### Determination of the biaxial strain in the (10-10) plane required for a target volume per atom in Ta3V7Ge6 (P-62m)

For Ta3V7Ge6 (P-62m), the biaxial strain in the (10-10) plane required to bring the volume per atom to 15.6 Å³, within 0.1 Å³, was established by a series of PBE calculations with CP2K. No runs are possible at settings other than 0, +1.5, +3 and +4.5 %.

The search was started at 0 %, where 15.0 Å³ was found. The value obtained so far was too low. Since stretching a crystal usually gives it more volume, the search moved to +1.5 %, which gave 15.3 Å³. From a straight line through the two most recent points, the target is expected at about +3.0 %. The run at +3 %, the nearest available setting, yielded 15.6 Å³. The deviation from the target of 15.6 Å³ is smaller than the tolerance, and the search was stopped at this point.